## Finding the right biaxial strain in the (0001) plane for a chosen density in BN (P-6m2)

The question here is which biaxial strain in the (0001) plane brings the density of BN (P-6m2) to 2.11 g/cm³, within 0.01 g/cm³. We answer it with GFN1-xTB calculations in tblite 0.8.0. The choice is limited to the settings that can actually be calculated, namely -3, -1.5, 0, +1.5 and +3 %.

The search opens at 0 %, with a result of 2.23 g/cm³.

The value so far is too high. Since stretching a crystal usually lowers its density, the next setting to try is +3 %, which gives 2.11 g/cm³. This meets the target of 2.11 g/cm³ within the tolerance, so no further runs are needed. In all, the search took two runs.